The volume per atom of Mg2Al3InO8 (Cm) and the biaxial strain in the (100) plane needed to hit the target

I wanted to find the biaxial strain in the (100) plane at which Mg2Al3InO8 (Cm) has a volume per atom of 10.240 Å³ (tolerance 0.020 Å³), so I ran VASP with PBEsol at several settings. Runs are possible only at -2.4, -1.6, -0.8 and 0 %.

I began with -0.8 %, which gave 10.356 Å³. The last result was too high, and since stretching a crystal usually gives it more volume, -1.6 % was the sensible next setting. That run gave 10.254 Å³. That does it: -1.6 %, with a value of 10.254 Å³, found in two runs.